Here we search among crystals. There are 12 crystals of four elements to choose from. We want an elastic constant C11 of 242.6 GPa (within 20.0 GPa). Each calculation uses UPET with PET-OMat-S and covers one candidate.

Each candidate's volume per atom is known from earlier calculations. The table lists them.

| candidate | structure | volume per atom (Å³) |
|---|---|---|
| Zn2HgTe2Se | I-4m2 | 29.72 |
| SrAlCdSi2 | P3m1 | 24.46 |
| YScAlN3 | P3m1 | 11.53 |
| CrWMo2N4 | P-3m1 | 9.75 |
| HfTi3CrN5 | I4mm | 10.00 |
| MgHfAg2Se4 | P-3m1 | 25.43 |
| GeBi2Te2Se2 | R-3m | 28.84 |
| LaZrTaO6 | P312 | 14.66 |
| MgZnPbSe3 | P3m1 | 29.60 |
| LiMgAuSn | F-43m | 18.59 |
| V6AlSiC4 | P-6m2 | 10.83 |
| Zr2VCN2 | P-3m1 | 11.37 |

For crystals of four elements, past results show a trend. When the volume per atom is larger, the elastic constant C11 is mostly lower. We let this guide the search. Candidate one is MgHfAg2Se4, with a result of 47.1 GPa. With the result below the target, the search moved to LiMgAuSn, whose volume per atom is smaller at 18.59 Å³, and obtained 55.2 GPa. To bring the value up, the next candidate has a smaller volume per atom: HfTi3CrN5 (10.00 Å³). The result is 443.3 GPa. A linear estimate from the last two results points to a volume per atom near 14.44 Å³. The closest remaining candidate is LaZrTaO6, with 14.66 Å³. Its result is 256.4 GPa. This crystal is the one we were looking for.